Among 11 crystals of the NiAs type, one with a bulk modulus within 4.00 GPa of 80.24 GPa is sought. Calculations with PET-OMat-S in UPET are run for one candidate at a time. Listed below is the mean nearest-neighbour distance of the candidates, as found in earlier calculations.

```
candidate	mean nearest-neighbour distance (Å)
ScSe	2.76
PtAs	2.65
PdPb	2.86
PtBi	2.85
CoRh	2.59
PtSb	2.80
CrP	2.33
CoAg	2.71
InTe	3.16
AlRh	2.58
CuSn	2.65
```

Guided by earlier results for crystals of the NiAs type, the search assumes that a larger mean nearest-neighbour distance mostly means a lower bulk modulus.

First in line is CoAg, with a bulk modulus of 127.11 GPa.

Since the value is above the target, a candidate with a larger mean nearest-neighbour distance is chosen: PdPb, at 2.86 Å. Its result is 78.14 GPa.

This is the crystal that was looked for, so the search ends here.